# What strain along [001] under uniaxial stress gives CaWO4 (I4_1/a) the volume per atom we want?

We want the strain along [001] under uniaxial stress at which CaWO4 (I4_1/a) has a volume per atom of 13.924 Å³, to within 0.020 Å³, and we find it with MACE-MPA-0 calculations in MACE. Runs are possible at -3, -1.5, 0, +1.5 and +3 %, and at no other settings.

The first run, at 0 %, gives 13.706 Å³.

Physics gives a clear hint here, since stretching a crystal usually gives it more volume. As the value so far is too low, the next step is +3 %, which yields 13.935 Å³.

That is within the tolerance, so the search ends here after two runs.